Finding the strain along [110] under uniaxial stress that gives ZrO2 (P4_2/nmc) a chosen volume per atom

In this part I wanted to find out at which strain along [110] under uniaxial stress the volume per atom of ZrO2 (P4_2/nmc) reaches 11.692 Å³, within 0.010 Å³. To answer this I ran calculations with PET-OMat-S in UPET. Only 0, +1, +2 and +3 % could be used as settings in my runs.

The first calculation was at 0 %, and the result was 11.558 Å³. Because stretching a crystal usually gives it more volume, and my value was too low, I tried +2 % next and obtained 11.698 Å³. The result is within the tolerance, which ended the search after two runs. Between the runs, the value should pass exactly 11.692 Å³ at about +1.91 %, according to an interpolation.